## Finding a crystal with a chosen ionisation energy among films that contain bismuth

Among 10 films that contain bismuth, we seek one whose ionisation energy equals 4.445 eV within 0.070 eV, evaluating the candidates one after another with r2SCAN in the unnamed code. The calculations start from structures that had already been relaxed with PBEsol. For each candidate, the band gap has already been calculated, and these values are collected in the following table.

```
candidate           crystal structure    film  band gap (eV)
In2Ag3BiO6(010)                  C2/m   5.1 Å           1.40
Ge2BiSbTe5(010)                    Cm  12.1 Å           0.57
Bi2SeO2(100)                   I4/mmm   7.7 Å           1.72
AlBiO3(11-20)                     R3c  10.7 Å           2.57
CuBiTeO(100)                   P4/nmm   8.0 Å           0.24
Ga2In2BiP3(010)                    Cm  10.2 Å           0.91
GeBi2Te2Se2(10-11)               R-3m   3.6 Å           0.29
Ca4Bi2O(100)                   I4/mmm   9.4 Å           0.38
Bi2Se3(010)                      Pnma   8.2 Å           1.55
In5Bi2P3(100)                   I-4m2   8.8 Å           0.39
```

Earlier results for films that contain bismuth show that those with a larger band gap mostly have a higher ionisation energy, and this guided the choice of candidates.

For the first candidate, Bi2Se3(010), the calculation gives 5.707 eV. To bring the result down, we choose a crystal with a smaller band gap, In5Bi2P3(100) at 0.39 eV, which gives 4.452 eV. Its value matches the target of 4.445 eV within the tolerance, so this crystal is the one the search was looking for.